Among 13 crystals of space group Amm2 that contain nitrogen, a crystal is sought whose density is 9.3 g/cm³, within 0.3 g/cm³. Each candidate is calculated in turn with PBE, using VASP. The following table lists the mean atomic mass of each candidate, which is already known.

<table>
<tr><th>candidate</th><th>mean atomic mass (u)</th></tr>
<tr><td>Zr3HfCN3</td><td>63</td></tr>
<tr><td>Ta2VCN2</td><td>75</td></tr>
<tr><td>Al2B2PN3</td><td>19</td></tr>
<tr><td>Al2B2SbN3</td><td>30</td></tr>
<tr><td>Hf3Nb5N8</td><td>70</td></tr>
<tr><td>TaVN2</td><td>65</td></tr>
<tr><td>AlGa3AsN3</td><td>44</td></tr>
<tr><td>Ti3VW2N6</td><td>54</td></tr>
<tr><td>ZrHfTi6N8</td><td>42</td></tr>
<tr><td>Hf3Nb5C7N</td><td>69</td></tr>
<tr><td>TaMo2CN2</td><td>69</td></tr>
<tr><td>Al2B2AsN3</td><td>24</td></tr>
<tr><td>Ta4NbN5</td><td>89</td></tr>
</table>

Among crystals of space group Amm2 that contain nitrogen, a higher mean atomic mass has in earlier results mostly gone with a higher density. The search makes use of this.

1. First, ZrHfTi6N8 is calculated, giving 6.8 g/cm³.
2. This is too low, so a crystal with a higher mean atomic mass is taken next: Ti3VW2N6, whose mean atomic mass is 54 u. It gives 9.3 g/cm³.

This matches the target of 9.3 g/cm³ within the tolerance, so the search is complete.